Question: which of 13 crystals of space group P4/mmm has a transverse speed of sound of 3.8 km/s, within 0.1 km/s? The transverse speed of sound is calculated with PBEsol in the unnamed code, one candidate at a time.

Earlier calculations give the mean nearest-neighbour distance of each candidate:

```
candidate	mean nearest-neighbour distance (Å)
Sc3AlCu2	2.7898
AuPt	2.7978
HfTiB2	2.3224
ZrHfV2N4	2.1608
Cs2AuPBr6	2.8079
HfNbC2	2.2578
HfTi3C4	2.1364
NbMo3	2.7375
TaWGe4	2.7106
BaHfZn2	2.9638
Ba3ZrSn2O9	2.2339
ZnCdSn2O4	2.3763
TiNbC2	2.1821
```

For crystals of space group P4/mmm, a larger mean nearest-neighbour distance has mostly gone with a lower transverse speed of sound in earlier results, and the choice follows this.

1. The search starts with Sc3AlCu2, which gives 3.2 km/s.
2. Too low, so next a crystal with a smaller mean nearest-neighbour distance: NbMo3, at 2.7375 Å. It gives 3.3 km/s.
3. Since the value is too low, the next candidate has a smaller mean nearest-neighbour distance: TaWGe4, with 2.7106 Å. Result: 3.4 km/s.
4. The value falls short of the target, so the choice moves to a smaller mean nearest-neighbour distance. ZnCdSn2O4 (2.3763 Å) gives 2.2 km/s.
5. ZnCdSn2O4 moved the result away from the target, against the rule of thumb. So mean nearest-neighbour distance is not all that counts. The search continues. To raise the result, the next crystal has a smaller mean nearest-neighbour distance: HfTi3C4, 2.1364 Å, giving 5.1 km/s.
6. Drawing a straight line through the last two results gives a mean nearest-neighbour distance of about 2.2439 Å. The closest remaining crystal is Ba3ZrSn2O9, at 2.2339 Å, with 3.7 km/s.

This matches the target of 3.8 km/s, so this crystal is the one sought. The search ends after six runs.